Using MS2 in GPAW 26.7.0, we look for the thickness of a film with (11-20) faces at which LiGaSe2 (R3m) reaches a band gap of 1.5 eV, allowing a deviation of 0.1 eV. The atomic positions and cell shapes had already been relaxed with PBE before the present calculations. Runs exist for 4.1, 6.1, 8.1 and 10.1 Å and for no other settings, so the question has to be answered on this grid.

At 8.1 Å, the starting point, the result is 1.7 eV. This value lies above the target. One run alone does not tell us in which direction to go, so we try 10.1 Å next and obtain 1.4 eV. The result therefore meets the target of 1.5 eV within the tolerance, and we end the search.